Here the aim was a formation energy of −3.0103 eV/atom, within 0.1000 eV/atom, among 14 crystals that contain zirconium. Each candidate was calculated in turn at the PBEsol level in GPAW. Already known for all candidates, the mean atomic mass is shown below.

```
candidate    structure  mean atomic mass (u)
ZrHfGeSe6         P3m1                  90.7
ZrGe3O8           C222                  36.4
CaZrSnPbO6       F-43m                  55.3
Sr2ZrOsO6       P4/mmm                  55.3
Zr2HfGeS8         C222                  57.5
ZrIrSi3           I4mm                  73.5
Ca3Zr3Sn2C2      P-4m2                  65.5
Zr2HfMoF12        R-3m                  42.8
ZrZnSi           P-62m                  61.6
BaSrZr2Se6       P-6m2                  88.1
Zr2HfTiO8        P-4m2                  44.7
Zr2Ta2Si3Ge         Pm                  87.7
ZrAsP           Pmc2_1                  65.7
ZrIr3         P6_3/mmc                 167.0
```

Guided by earlier results for crystals that contain zirconium, candidates were chosen on the basis that a higher mean atomic mass mostly goes with a higher formation energy among them. The first candidate, Sr2ZrOsO6, gives a formation energy of −2.5576 eV/atom. Next, Zr2HfMoF12 was chosen for its lower mean atomic mass of 42.8 u, since the previous value was too high. It yields −3.0202 eV/atom. Since its value matches the target of −3.0103 eV/atom within the tolerance, this crystal is the one that was looked for.